We sought the pressure at which NaLaZr2O6 (P4/mmm) had a density of 5.314 g/cm³, within 0.020 g/cm³, and answered the question with MACE-MPA-0 in MACE 0.3.16. No settings other than 0, 4, 8, 12 and 16 GPa could be used for the runs.

A first run was made at 0 GPa. It gave 5.090 g/cm³. The current result was too low. As pressure raises the density, the setting was moved to 4 GPa, where the value came out at 5.208 g/cm³.

A straight line through the last two runs reached the target at about 7.6 GPa. The nearest available setting was 8 GPa, which gave 5.319 g/cm³. This result met the target of 5.314 g/cm³ within the tolerance, which ended the search after three runs.